Which of 12 crystals that contain nitrogen has a mean nearest-neighbour distance of 1.70 Å, within 0.01 Å? The mean nearest-neighbour distance is calculated with PBE in VASP 6.6.1, one candidate at a time. The table gives the mean atomic mass, already known, for every candidate.

| candidate | structure | mean atomic mass (u) |
|---|---|---|
| Sc3InN4 | C2/c | 38 |
| Y3AlInN5 | Cm | 48 |
| RuWN2 | P4/mmm | 78 |
| Sc4BN5 | C2/m | 26 |
| Ta2NbCN2 | P3m1 | 82 |
| CsKNClO8 | I-4m2 | 29 |
| YSc2AlN4 | P2 | 33 |
| Nb5MoC3N3 | P3m1 | 53 |
| In3BN4 | Pm | 51 |
| ZrHf4NbN6 | P3m1 | 82 |
| TiTaNb5N7 | I4mm | 57 |
| ScAl2InN4 | Pm | 34 |

For crystals that contain nitrogen, earlier results link a higher mean atomic mass mostly to a larger mean nearest-neighbour distance. The search uses this to choose candidates.

First candidate: Y3AlInN5, giving 2.12 Å. Too high. Next is CsKNClO8, whose mean atomic mass is lower at 29 u, giving 1.70 Å. The target of 1.70 Å is met by CsKNClO8, with 1.70 Å, after two runs.